**Picking a candidate from crystals of four elements with a given effective electron mass**

The question is which of 12 crystals of four elements has an effective electron mass of 0.230 mₑ, within 0.030 mₑ. The effective electron mass is calculated with optB88-vdW in SIESTA, one candidate at a time. The crystal structures were relaxed beforehand with r2SCAN, not with the method used for these values.

Here are the band gaps of the candidates, taken from calculations done before:

| candidate | structure | band gap (eV) |
|---|---|---|
| ZrSnPb2O6 | P4mm | 2.28 |
| HfSi2GeO8 | P3 | 4.80 |
| TiSiSn2O8 | P3m1 | 2.89 |
| Cd3TeSeS | Imm2 | 0.51 |
| SrAl2SnO6 | R32 | 0.77 |
| CdSi2SnO6 | C2/c | 2.99 |
| Si2GeSn3O12 | P2 | 2.53 |
| Sr2ZrSnO6 | P4/mmm | 2.47 |
| Y2Sc3In3N8 | Pm | 0.90 |
| YSc2In2N5 | Imm2 | 1.00 |
| Mg3CdSeS3 | Amm2 | 2.13 |
| Ba2SrTi3O9 | Cm | 2.11 |

Looking at earlier results for crystals of four elements, the ones with a larger band gap mostly show a larger effective electron mass, so the band gap serves as a guide in the choice.

Starting with Sr2ZrSnO6, the result is 0.316 mₑ.

We are above the target, so I chose ZrSnPb2O6, which has a smaller band gap (2.28 eV). The calculation gives 0.411 mₑ.

The result for ZrSnPb2O6 moved away from the target. The band gap is a guide here, not the whole story. To bring the value down, the next candidate needs a smaller band gap. That is Ba2SrTi3O9, with 2.11 eV, which gives 0.816 mₑ.

With Ba2SrTi3O9 the value went the wrong way, which shows that the band gap is not the only factor. We are above the target, so I chose Cd3TeSeS, which has a smaller band gap (0.51 eV). The calculation gives 0.060 mₑ.

Fitting a straight line to the last two results gives a band gap of about 0.87 eV. The remaining candidate closest to that is Y2Sc3In3N8 (0.90 eV), and it comes out at 0.215 mₑ.

So this crystal is the one, found after five runs.